# Determination of the biaxial strain in the (010) plane at which Fe3Ni5Pt4 (Amm2) attains a target maximum atomic spin moment

It was to be determined at which biaxial strain in the (010) plane the maximum atomic spin moment of Fe3Ni5Pt4 (Amm2) comes to 3.031 μB within 0.005 μB. Calculations were performed with VASP at the PBEsol level. The accessible settings are restricted to 0, +1.5, +3 and +4.5 %, and no runs are possible at any other value.

At 0 %, a value of 2.993 μB was obtained in the first run. A value below the target was obtained in the first run, which used a setting at one end of the range. The search is therefore continued on the one remaining side, with +1.5 %. The result is 3.020 μB. Although the change was in the right direction, it was insufficient. A run at +3 %, further on, yielded 3.044 μB. The target of 3.031 μB is bracketed by the results for +1.5 % and +3 %, two neighbouring settings, yet it is not met within the tolerance by either. Of the two, +1.5 % comes closest, with 3.020 μB. If a straight line is drawn between the results, the target is reached at about +2.2 %.